**The density of ZnPb2F6 (I4/mmm) as a function of pressure**

For ZnPb2F6 (I4/mmm), we seek the pressure at which the density equals 8.418 g/cm³ within 0.030 g/cm³, using optB88-vdW calculations in SIESTA 5.4.2. For reference, the available settings are 0, 2.5, 5 and 7.5 GPa, and no others.

A first run is made at 0 GPa. The result is 7.734 g/cm³.

It is known that pressure raises the density. With the current value too low, the next setting to try is 2.5 GPa, which yields 7.979 g/cm³.

The last two points define a straight line that meets the target at about 7.0 GPa. At 7.5 GPa, the closest available setting, the value is 8.407 g/cm³.

The value is now close enough to 8.418 g/cm³, and the search ends after three runs.

Each run mentioned above is listed here, from first to last.

```
pressure (GPa)  density (g/cm³)
0                         7.734
2.5                       7.979
7.5                       8.407
```